Tuning the density of VC (rock salt) by biaxial strain in the (001) plane

The aim of this series is to determine at which biaxial strain in the (001) plane the density of VC (rock salt) reaches 6.15 g/cm³, within 0.02 g/cm³. Calculations with PBEsol in VASP are used to answer this. The runs are restricted to -1.6, -0.8, 0, +0.8 and +1.6 %, and no other settings are available.

The initial run was made at 0 % and produced 5.98 g/cm³. Because stretching a crystal usually lowers its density, a value that is too low indicates which side of the range to pursue. The run at -0.8 % was chosen on that basis and yields 6.06 g/cm³. On a straight-line estimate through the last two results, the target lies at about -1.70 %. The next run was therefore made at -1.6 %, the nearest possible setting, and gave 6.14 g/cm³. The tolerance is met, and the search is accordingly closed.